At which biaxial strain in the (001) plane does the density of MnCoPt2B2 (Cm) come to 13.089 g/cm³, within 0.030 g/cm³? Calculations with SevenNet-l3i5, carried out in SevenNet, are used to answer this. Only the settings 0, +1.2, +2.4 and +3.6 % are available for the runs.

Starting at 0 %, the calculation gives 13.251 g/cm³.

The current value is too high. It is known that stretching a crystal usually lowers its density, so the search continues with +1.2 %, which yields 13.085 g/cm³. This lies within the tolerance of the target value, and no further runs are needed.